A wanted density for HfRu (CsCl type) by adjusting the share of Hf replaced by Al

The aim is the share of Hf replaced by Al at which HfRu (CsCl type) has a density of 8.162 g/cm³, to within 0.300 g/cm³. Calculations use PBEsol in VASP 6.6.1. Only the settings 0, 33.3, 66.7 and 100 % are available for calculation, and no values in between can be run.

The first run, at 66.7 %, gives 10.358 g/cm³. That is too high, and one run does not show which way to go, so a second run follows at 33.3 %. It gives 12.378 g/cm³. Wrong direction. Going to the other side, at 100 %, the result is 8.066 g/cm³. This is within the tolerance. The search is complete after three runs.